Results of the volume per atom search over crystals of three elements

Here is the search for a volume per atom of 16.73 Å³, within 0.80 Å³, among 10 crystals of three elements. Each candidate was calculated in turn with BLYP in SIESTA. The table gives the mean atomic mass, known beforehand, for each candidate.

| candidate | structure | mean atomic mass (u) |
|---|---|---|
| Cd4TeSe3 | P-43m | 102 |
| MgCdS2 | P3m1 | 50 |
| NaTaO3 | P4/mbm | 50 |
| ZrMn4Al8 | I4/mmm | 41 |
| TaWC2 | P-6m2 | 97 |
| TaNbO5 | Pmc2_1 | 51 |
| Mn3CrO6 | R3 | 31 |
| ZnSO4 | Pnma | 27 |
| Cs2HI | P4/mbm | 98 |
| Zn2SO | P-4m2 | 45 |

The guide here was a trend from earlier results for crystals of three elements, in which a higher mean atomic mass mostly comes with a larger volume per atom.

I started with ZrMn4Al8, which gave 14.78 Å³. That is too low, so the next candidate needed a higher mean atomic mass: Zn2SO, with 45 u. It gave 16.75 Å³. That matches the target of 16.73 Å³, so the search among the crystals ended here after two runs.